Selection by mean nearest-neighbour distance within a set of crystals with the rock-salt structure

This search covers 12 crystals with the rock-salt structure. The target is a mean nearest-neighbour distance of 2.827 Å, within 0.040 Å. HSE06 calculations in VASP 6.6.1 are run for one candidate at a time. The known mean atomic mass of each candidate is given in the following table.

```
candidate,mean atomic mass (u)
ZrN,52.6
CdTe,120.0
YAs,81.9
BeO,12.5
PbO,111.6
BiTe,168.3
SnS,75.4
ScP,38.0
YP,59.9
AlN,20.5
ZnTe,96.5
HgTe,164.1
```

Among crystals with the rock-salt structure, a higher mean atomic mass mostly goes with a larger mean nearest-neighbour distance. The search uses this rule to choose the next candidate. We start with AlN. The calculation gives 2.015 Å. The result falls short of the target. So we choose CdTe, whose mean atomic mass is higher at 120.0 u. Its result is 3.037 Å. From a linear estimate through the last two points, the target lies at a mean atomic mass of about 99.6 u. ZnTe, at 96.5 u, comes closest and returns 2.868 Å. A straight line through the last two results puts the target at a mean atomic mass of about 90.8 u. Of the crystals left, YAs comes nearest with 81.9 u, and it gives 2.904 Å. YAs does not follow the rule of thumb. Its result lies further from the target, so other factors besides mean atomic mass matter. Since we are above the target, we choose a crystal with a lower mean atomic mass. YP, at 59.9 u, gives 2.831 Å. This is the crystal that was looked for. No further candidates need to be checked.